### Finding the pressure at which Li2Mg2CO (R3m) has the desired lattice parameter a

At what pressure does the lattice parameter a of Li2Mg2CO (R3m) reach 3.6493 Å, within 0.0040 Å? This is determined by calculations with PBEsol in VASP 6.6.1. The runs are restricted to the settings 0, 1.5, 3, 4.5 and 6 GPa. Intermediate values cannot be computed.

The first run, at 0 GPa, gives 3.6688 Å. As pressure usually shortens the lattice parameters, and the present result is too high, the setting 3 GPa lies on the appropriate side. Its run gives 3.6303 Å. A straight line through the last two runs reaches the target at about 1.5 GPa. The nearest setting available is 1.5 GPa, which gives 3.6486 Å. This is within the tolerance, and the search ends here.